Tuning the band gap of Al2GaInO6 (R3) by strain along [11-20] under uniaxial stress

At which strain along [11-20] under uniaxial stress does the band gap of Al2GaInO6 (R3) reach 3.011 eV, within 0.002 eV? I answer this question with calculations using LDA in CP2K 2026.2. The geometries come from an earlier relaxation with PBEsol. Calculations are available only at the following settings: -3, -1.5, 0, +1.5 and +3 %.

At 0 %, the starting point, the result is 2.975 eV. This is too low. Since one run does not tell me in which direction to move, I made a second run at -1.5 %, which gives 3.007 eV. That step was in the right direction but too short. The next run, further on at -3 %, gives 3.012 eV. The result falls within the tolerance, and three runs were enough to reach it.